## Finding the biaxial strain in the (0001) plane that gives WS2 (R3m) a specified minimum direct gap

The task is to find the biaxial strain in the (0001) plane at which the minimum direct gap of WS2 (R3m) reaches 2.026 eV, within 0.030 eV. This is answered by calculations with LDA in FLEUR MaX-R8.1. The geometries used here come from a relaxation carried out beforehand with rev-vdW-DF2. The settings for which runs can be made are limited to -2.4, -1.2, 0, +1.2 and +2.4 %. Values between or beyond these cannot be calculated.

Starting at 0 %, the calculation gives 1.850 eV.

The value is too low, and with only one run the direction is undetermined. The second run, at -1.2 %, gives 2.026 eV. This lies within the tolerance of the target value, and no further runs are needed.